### A worked example: biaxial strain in the (001) plane and the minimum direct gap of Ge4TeSe2S (Pm)

The task is to find the biaxial strain in the (001) plane at which Ge4TeSe2S (Pm) has a minimum direct gap of 1.228 eV. A result within 0.008 eV counts. We use HSE06@PBE in GPAW. The structures used here were not relaxed with the same method. They had been relaxed with rev-vdW-DF2 first. Our choice is limited to -1, 0, +1 and +2 %. Any other setting is outside what we can compute.

First try: 0 %. This gives 1.210 eV. We are too low, and one point says nothing about the slope. Next we run at +2 %, and get 1.284 eV. The target lies between the results at 0 % and +2 %. So we try +1 %, which lies between them. It gives 1.248 eV. The search ends without a match. Settings 0 % and +1 % are neighbours, and the target of 1.228 eV falls between their results. Neither result is close enough. The nearer one is 0 %, at 1.210 eV. Drawing a straight line between them, we would expect the target at about +0.5 %.